Among 9 films that contain sulfur, we seek one whose electron affinity is 3.780 eV, within 0.100 eV. Calculations with HSE06@PBE in GPAW 26.7.0 check the candidates one at a time. The atom positions and cell shapes come from an earlier relaxation with PBEsol. The band gap of every candidate is already known from earlier calculations. Here they are.

```
candidate          crystal structure                    film  band gap (eV)
SnSO(001)                      P2_13                   8.6 Å           1.59
BiSI(010)                       Pnma                   8.3 Å           2.77
Zr3Sn3Te2S10(110)                  –  8 Å, Te at the surface           1.08
KInS2(110)                     I-42d                   7.6 Å           3.17
BaPbS2(11-20)                   R-3m                   4.3 Å           3.22
KCSN(010)                       Pbcm                   9.9 Å           5.34
SnS2(110)                      I-42d                  12.2 Å           2.58
CdHgS2(10-10)                 P6_3mc                  10.8 Å           1.49
Mg2SeS(11-20)                   R-3m                   5.6 Å           1.35
```

For films that contain sulfur, earlier results point one way. When the band gap is larger, the electron affinity is mostly smaller. That helps decide which candidate to try.

For Zr3Sn3Te2S10(110), the first candidate, the electron affinity is 4.973 eV. That is too high. So the next crystal should have a larger band gap. We pick SnS2(110), with 2.58 eV. It gives 4.657 eV. To bring the value down, we need a larger band gap. BaPbS2(11-20) has 3.22 eV and gives 1.470 eV. Fitting a straight line to the last two results gives a band gap of about 2.76 eV. So BiSI(010) is next, at 2.77 eV. Its result is 3.832 eV. So the search has found its crystal. It took four runs.